At which pressure does the volume per atom of ZrHfSi2O8 (I-4m2) reach 10.9 Å³, within 0.1 Å³? This is determined here through PET-MAD-S 1.6 calculations in UPET 0.3.1. Only the settings 0, 5, 10, 15 and 20 GPa are accessible to the calculations.

The run at 10 GPa returns 10.4 Å³. At this stage the result is too low. It is known that pressure lowers the volume per atom. The search therefore moves to 5 GPa, where the value is 10.6 Å³.

A straight line through the last two runs reaches the target at about −2.5 GPa. The nearest available setting, 0 GPa, gives 10.9 Å³. This meets the target within the tolerance. The search concludes after three runs.